## Finding a crystal with a given transverse speed of sound among crystals of space group R-3m that contain boron

Using UPET 0.3.1 with PET-OMAD-S, we calculate the transverse speed of sound of 16 crystals of space group R-3m that contain boron one at a time, until one reaches 7.20 km/s within 0.20 km/s.

From earlier calculations, the mean nearest-neighbour distance of every candidate is already known:

```
candidate  mean nearest-neighbour distance (Å)
NbMo2B6                                   1.96
Mg2HfB6                                   2.01
Zr2TiB6                                   2.01
LuZr2B6                                   2.06
TiB12C2                                   1.67
HfV2B6                                    1.94
ScTi2B6                                   1.97
Ta2NbB6                                   2.00
Sr2BIN2                                   2.08
Zr2VB6                                    1.99
LuY2B6                                    2.12
TiNb2B6                                   1.97
MgHf2B6                                   2.02
YHf2B6                                    2.06
HfTiB2                                    2.29
Ti2VB6                                    1.93
```

For crystals of space group R-3m that contain boron, earlier results mostly pair a larger mean nearest-neighbour distance with a lower transverse speed of sound. Candidates are picked with this in mind. A first run on YHf2B6 yields 4.60 km/s. The value lies below the target. Next is Ti2VB6, whose mean nearest-neighbour distance of 1.93 Å is smaller, and it gives 7.16 km/s. That matches the target of 7.20 km/s, and the search among crystals stops here.